This section looks for the pressure at which the lattice parameter c of Al3GaO6 (R3) is 12.97 Å, within 0.01 Å. All runs use PBEsol in VASP. Calculations can be carried out only at the following settings: 0, 4, 8 and 12 GPa.

The first run, at 12 GPa, gives 12.90 Å. At this stage the value is too low. Given that pressure usually shortens the lattice parameters, 4 GPa is the setting to try next, and it gives 13.04 Å. Drawing a straight line through the last two results points to about 8.0 GPa. At 8 GPa, the nearest setting available, the result is 12.97 Å. This is within the tolerance of the target, and the search ends.